Sought: the share of Ti replaced by Zr at which the Young's modulus of TiN (rock salt) reaches 339 GPa, within 1 GPa. This is answered by calculations with PET-OMAD-S in UPET. No settings other than 0, 25, 50, 75 and 100 % are available for runs.

A first run at 75 % gives 342 GPa. This lies above the target. For a second point, the run at 50 % gives 367 GPa. Since the last step led away from the target, the search turns back. At 100 %, the result is 339 GPa. This is close enough to the target. The search was completed in three runs.